### Finding the biaxial strain in the (0001) plane that gives Ge4SnC3 (P3m1) the right volume per atom

The question is which biaxial strain in the (0001) plane gives Ge4SnC3 (P3m1) a volume per atom of 16.38 Å³, within a tolerance of 0.02 Å³. Each step is a calculation with PET-OMat-S, carried out in UPET. Because runs can only be performed at 0, +0.5, +1 and +1.5 %, the question comes down to choosing among these settings.

The search begins at 0 %, where the result is 16.11 Å³. It is known that stretching a crystal usually gives it more volume. Since the value found so far is too low, the search shifts accordingly to +0.5 %, where the result is 16.24 Å³. Fitting a straight line to the last two points puts the target near +1.04 %. At +1 %, the nearest setting available, the result is 16.38 Å³. This result is close enough to the target of 16.38 Å³, and the search stops.

Here is the full set of runs, in the order in which they were performed.

<table>
<tr><th>strain (%)</th><th>volume per atom (Å³)</th></tr>
<tr><td>0</td><td>16.11</td></tr>
<tr><td>0.5</td><td>16.24</td></tr>
<tr><td>1</td><td>16.38</td></tr>
</table>